# Screening crystals of two elements for a target elastic constant C13

Which of 12 crystals of two elements has an elastic constant C13 of 69 GPa, within 4 GPa? We calculate the elastic constant C13 for one candidate at a time with r2SCAN in GPAW. Earlier calculations give the volume per atom of each candidate, as listed below.

```
candidate  structure  volume per atom (Å³)
NbAs2         I4/mmm                  16.7
MnAl2         P4/mmm                  16.3
Si3Ge           P3m1                  20.8
PdTe       NiAs type                  21.7
ZnTe          P6_422                  25.7
FeCo         WC type                  10.0
SrPb2      CdI2 type                  35.0
NbP2          I4/mmm                  14.4
NbAs          I4_1md                  17.6
SiPb3          P-4m2                  35.4
HgS           P3_221                  24.9
AlNi            R-3m                  12.2
```

Earlier results for crystals of two elements show that those with a larger volume per atom mostly have a lower elastic constant C13. This guides the choice of the next candidate.

First, we calculate SiPb3 and obtain 31 GPa.

To bring the result up toward the target, we choose a smaller volume per atom: ZnTe with 25.7 Å³, giving 37 GPa.

Too low, so we turn to Si3Ge, whose volume per atom of 20.8 Å³ is smaller. It gives 32 GPa.

The result for Si3Ge increases the distance to the target, against expectation from its volume per atom. The search proceeds with other candidates. Since the value is too low, the next choice is AlNi, with a smaller volume per atom of 12.2 Å³. The calculation returns 92 GPa.

A linear estimate from the last two results points to a volume per atom near 15.5 Å³. The closest remaining candidate is MnAl2, at 16.3 Å³, and it yields 30 GPa.

The last two results suggest, by a linear estimate, a volume per atom of about 13.7 Å³, so the next candidate is NbP2 (14.4 Å³). Its result is 70 GPa.

After six runs, NbP2 reaches 70 GPa and so meets the target of 69 GPa.